Searching crystals of three elements for a target transverse speed of sound

Which of 12 crystals of three elements has a transverse speed of sound of 2.235 km/s, within 0.080 km/s? The transverse speed of sound is calculated with LDA in CP2K 2026.2, one candidate at a time.

Earlier calculations give the volume per atom of each candidate, as listed below.

```
candidate  structure  volume per atom (Å³)
GaAlAs2        P-4m2                22.271
MoGeO4          Cmmm                 9.931
Cd2TeSe          R3m                30.478
LaNi2Cu3        Cmmm                14.109
Al4SbAs3        Amm2                23.781
Ge7TeSe6        C2/m                21.644
Ga5In3Sb8      I-4m2                30.029
Si3Ge5Sn2       Imm2                22.965
Ge2SnS3         P3m1                20.305
ZnSnSb2        I-42d                30.074
SiGeO4         F-43m                18.255
Zn4SeS3        P-43m                19.449
```

The choice rests on earlier results for crystals of three elements, in which a larger volume per atom mostly comes with a lower transverse speed of sound.

The search starts with Cd2TeSe, which gives 1.617 km/s. That lies below the target. Choosing a smaller volume per atom leads to Al4SbAs3, at 23.781 Å³, which gives 3.160 km/s. The last two results, joined by a straight line, suggest a volume per atom of about 27.796 Å³. Among the remaining crystals, Ga5In3Sb8 at 30.029 Å³ is closest. It gives 2.142 km/s. After three runs, the search ends without a match. The results and the search rule point to a volume per atom between 23.781 Å³ and 30.029 Å³, and none of the remaining untried candidates lies in that range. The closest was Ga5In3Sb8, with 2.142 km/s.